The share of Ga replaced by Hg at which Ga3AsP2 (Cm) reaches a target maximum gap near the Fermi level

This entry records a search for the share of Ga replaced by Hg that brings the maximum gap near the Fermi level of Ga3AsP2 (Cm) to 1.088 eV, with a tolerance of 0.030 eV. Each run uses vdW-DF-C09 in SIESTA. These calculations start from structures that had already been relaxed with PBE. Runs can be carried out at 0, 5.56, 8.33 and 16.67 %, and nowhere in between.

The search begins at 8.33 %, which gives 0.751 eV.

The result falls short of the target, and a second point is needed to see which way to go. At 0 % the value is 1.087 eV.

That is close enough to the target of 1.088 eV, and the search stops after two runs.